### Search over thickness of a film with (100) faces for a given work function of Mg4ZnPd (C2/m)

The question is which thickness of a film with (100) faces brings the work function of Mg4ZnPd (C2/m) to 3.54 eV, with a tolerance of 0.02 eV. It is answered with PBE calculations in Quantum ESPRESSO 7.5. No runs can be made at settings other than 5, 10, 15.1 and 20.1 Å.

The search begins at 15.1 Å, which gives 3.24 eV. A second run at 20.1 Å is needed to establish the direction, since the first value is too low. It gives 3.20 eV. Since the last step moved the value away from the target, the next setting is 10 Å, on the opposite side. The result is 3.37 eV. Since the last step fell short of the target, the next setting is 5 Å. The result is 3.53 eV. This run is within the tolerance. No further settings are tried.